## Target formation energy among crystals of space group P4/mmm

We search 14 crystals of space group P4/mmm for a formation energy of −2.1869 eV/atom within 0.0900 eV/atom. The formation energy of each candidate is calculated separately with MACE-MPA-0 in MACE 0.3.16.

We list the mean nearest-neighbour distance of the candidates in the table below. The values are taken from earlier calculations.

| candidate | mean nearest-neighbour distance (Å) |
|---|---|
| Sr2InAgO4 | 2.230 |
| SrNb2O6 | 2.076 |
| Sc2AlRuO6 | 1.984 |
| Mn2CoNi | 2.511 |
| NbVSiC | 2.288 |
| Rb2PdCl4 | 2.664 |
| Ba2Ca2HgPd3O8 | 2.183 |
| Sc2GaInN4 | 2.150 |
| Ti2CuRh | 2.666 |
| Hf2TaNbC4 | 2.270 |
| TaWN2 | 2.201 |
| Ni2PdPt | 2.630 |
| Ti3W | 2.747 |
| FeNi | 2.509 |

We rely on a trend found in earlier results for crystals of space group P4/mmm. A larger mean nearest-neighbour distance there mostly comes with a higher formation energy. This trend informs which candidate to try. For Sr2InAgO4, the first candidate, the formation energy is −1.9136 eV/atom. The result is above the target. A smaller mean nearest-neighbour distance is chosen next: Sc2GaInN4, with 2.150 Å, which gives −0.8649 eV/atom. The rule of thumb fails for Sc2GaInN4, whose result moved away from the target. The mean nearest-neighbour distance does not account for everything. Since the value is too high, Sc2AlRuO6 is taken next for its smaller mean nearest-neighbour distance of 1.984 Å. The result is −2.2469 eV/atom. This value is within the tolerance. The search ends with this crystal, after three runs.